# Selection of a crystal with a prescribed band gap from crystals that contain nitrogen

This record addresses the following question: which of 10 crystals that contain nitrogen has a band gap of 2.5 eV, within 0.2 eV? The band gap is calculated for one candidate at a time with optB86b-vdW in VASP 6.6.1. Before the present calculations, each structure was relaxed with rVV10.

The following table gives the known mean atomic mass for all candidates.

```
candidate,structure,mean atomic mass (u)
Al4B4AsN7,Pm,20.26
BSbN2,Amm2,40.15
InBSbN,Cm,65.35
GaB3P2N2,Pmm2,24.01
Al2BN3,Amm2,17.80
InB2SbN2,Cm,47.70
AlBN2,Pmma,16.45
BN,P-6m2,12.41
AlB5N6,P-62m,13.76
GaB2SbN2,Cm,40.19
```

The choice of candidate is guided by earlier results for crystals that contain nitrogen: where the mean atomic mass is higher, the band gap is mostly smaller. For GaB2SbN2, the first crystal calculated, the band gap is 0.0 eV. This result is too low. A crystal with a lower mean atomic mass is therefore next. This is AlB5N6, with a mean atomic mass of 13.76 u. It gives 3.8 eV. The straight line through the two most recent results reaches the target at a mean atomic mass of about 22.80 u. GaB3P2N2, whose mean atomic mass of 24.01 u is nearest, yields 0.6 eV. A linear estimate from the last two results places the target near a mean atomic mass of 17.92 u. The closest remaining candidate is Al2BN3, at 17.80 u, which yields 2.5 eV. This crystal is the one that was sought, and the search ends here.